Among 13 crystals that contain lanthanum, the one with a maximum zone-centre phonon frequency without LO shift of 276.72 cm⁻¹, within 20.00 cm⁻¹, is sought. The maximum zone-centre phonon frequency without LO shift is calculated for one candidate at a time with PBE in the unnamed plane-wave code. Earlier calculations provide the bulk modulus of every candidate, as summarised in the table below.

| candidate | bulk modulus (GPa) |
|---|---|
| La2YAlO6 (Pm) | 90 |
| La3In (Cu3Au type) | 38 |
| KLaZrTiO6 (P2/m) | 161 |
| LaAl3O6 (R3) | 180 |
| La2AsClF2 (P4mm) | 66 |
| Cs3La3Si2Br4 (Cc) | 17 |
| La4Te3N2 (Pnnm) | 51 |
| LaYAl2O6 (Imm2) | 182 |
| CaLaBi2O6 (Fm-3m) | 112 |
| La4BiSb (I4mm) | 49 |
| KLaSn2O6 (P4/mmm) | 142 |
| NaLaTi2O6 (P4/mmm) | 178 |
| LaTi2CuO6 (P4/mmm) | 185 |

Candidates were chosen with reference to earlier results for crystals that contain lanthanum, which show that a higher bulk modulus mostly goes with a higher maximum zone-centre phonon frequency without LO shift.

A first calculation is performed for CaLaBi2O6 and yields a maximum zone-centre phonon frequency without LO shift of 586.00 cm⁻¹.

With the result above the target, La4BiSb is selected next for its lower bulk modulus of 49 GPa. This yields 124.11 cm⁻¹.

A linear estimate from the two most recent results points to a bulk modulus of about 70 GPa. The nearest remaining candidate is La2AsClF2, with 66 GPa, for which 286.33 cm⁻¹ is obtained.

This is within the tolerance of the target, 276.72 cm⁻¹, and this crystal is therefore identified as the one sought. The search ended after three runs.